Which of the 13 crystals that contain potassium has a density of 2.98 g/cm³, give or take 0.10 g/cm³? I checked one candidate at a time with CHGNet 0.3.0 calculations in the chgnet package. Here are the known values of the mean atomic mass for all the candidates.

```
candidate             mean atomic mass (u)
KLaZrSnO6 (I-4)                       48.4
KInPd (half-Heusler)                  86.8
KScTi2O6 (I-42m)                      27.6
KSn2BiO6 (P4/mmm)                     58.1
KFe2As2 (I4/mmm)                      60.1
K5AuAs2 (P6_3/mmc)                    67.8
KNbO3 (R3m)                           36.0
K2SeOF4 (Cmcm)                        31.1
KAlO2 (Fd-3m)                         24.5
KZr2BiO6 (P4/mmm)                     52.7
K2La2Hf3O10 (I4/mmm)                  61.9
K2FeAgF6 (Fm-3m)                      35.6
KLaTiO4 (P4/nmm)                      41.4
```

Among crystals that contain potassium, a higher mean atomic mass has mostly gone with a higher density in earlier results. That steered which candidate I picked next. First up was KAlO2, with a result of 2.48 g/cm³. Too low, so I picked K2SeOF4, whose mean atomic mass of 31.1 u is higher. Its result was 3.03 g/cm³. That matches the target of 2.98 g/cm³, so the search among the crystals ended here after two runs.